A target maximum zone-centre phonon frequency without LO shift among crystals that contain zinc

This brief searches 15 crystals that contain zinc for a maximum zone-centre phonon frequency without LO shift of 148.2 cm⁻¹ within 30.0 cm⁻¹. Candidates are calculated one by one with MACE-MPA-0 in MACE. Below is the volume per atom of each candidate, taken from earlier calculations.

```
candidate,structure,volume per atom (Å³)
CaZn5O6,P31m,13.18
TiZn2SiO6,R3,9.66
ZnSiO3,R-3c,11.22
ZnAlAsSe,R3m,23.50
ZnHg2Se2S,Cm,27.03
Zn2Cu3O5,R-3m,9.88
MgZn2P2,P-3m1,17.90
Hf2ZnCdO6,R3,12.66
ZnHgC2O6,R-3,11.24
Zn2TeSe,P-6m2,21.70
MgZn3Cd3O7,Cm,14.13
Ti2Zn,P6_3/mmc,16.18
Sc3Zn2InO8,R-3m,12.49
Zn4Ni3Ag,Cmmm,13.09
Ba2ZnN2,I4/mmm,22.93
```

Among crystals that contain zinc, a larger volume per atom has mostly gone with a lower maximum zone-centre phonon frequency without LO shift in earlier results. The choice follows this.

The search starts with CaZn5O6, which gives 522.6 cm⁻¹. Above target. Next is MgZn2P2, whose volume per atom is larger, at 17.90 Å³. It returns 279.4 cm⁻¹. By a linear estimate, the target corresponds to a volume per atom of about 20.45 Å³. Of the remaining candidates, Zn2TeSe is closest at 21.70 Å³. Its result is 154.2 cm⁻¹. The search ends with Zn2TeSe: 154.2 cm⁻¹, within tolerance, after three runs.